### Identifying a crystal of specified ionisation energy among films that contain aluminium

This search examines 10 films that contain aluminium for an ionisation energy of 5.087 eV, with a tolerance of 0.060 eV. Each candidate is calculated individually with HSE06, using VASP 6.6.1.

The band gap of each candidate is known from earlier calculations and is listed below.

```json
[
  {"candidate": "ZnAl4As4Se(11-20)", "crystal structure": "R3m", "film": "8.0 Å", "band gap (eV)": 1.978},
  {"candidate": "ZnAlPS(11-20)", "crystal structure": "R3m", "film": "17.2 Å", "band gap (eV)": 2.705},
  {"candidate": "Al2AsP(100)", "crystal structure": "Pmn2_1", "film": "3.9 Å", "band gap (eV)": 2.875},
  {"candidate": "CaAl2O4(010)", "crystal structure": "P2_1/m", "film": "9.4 Å", "band gap (eV)": 5.340},
  {"candidate": "AlSiP3(001)", "crystal structure": "Pnma", "film": "6.1 Å", "band gap (eV)": 1.894},
  {"candidate": "AlCuO2(10-10)", "crystal structure": "P6_3/mmc", "film": "12.3 Å", "band gap (eV)": 2.893},
  {"candidate": "Mg2AlAgS4(100)", "crystal structure": "I-42m", "film": "14.2 Å", "band gap (eV)": 2.516},
  {"candidate": "GaAlSb2(110)", "crystal structure": "I-42d", "film": "8.7 Å", "band gap (eV)": 1.248},
  {"candidate": "AlCdAsSe(11-20)", "crystal structure": "R3m", "film": "8.2 Å", "band gap (eV)": 2.436},
  {"candidate": "Li3AlGa2O6(010)", "crystal structure": "Cm", "film": "4.6 Å", "band gap (eV)": 3.948}
]
```

Since earlier results for films that contain aluminium show a higher ionisation energy mostly where the band gap is larger, the candidates are chosen with this in view.

1. The search begins with ZnAl4As4Se(11-20), which gives 5.904 eV.
2. Since the result is too high, the search moves to a smaller band gap. The candidate GaAlSb2(110), whose band gap is 1.248 eV, gives 5.064 eV.

This crystal therefore meets the target of 5.087 eV, and the search concludes after two runs.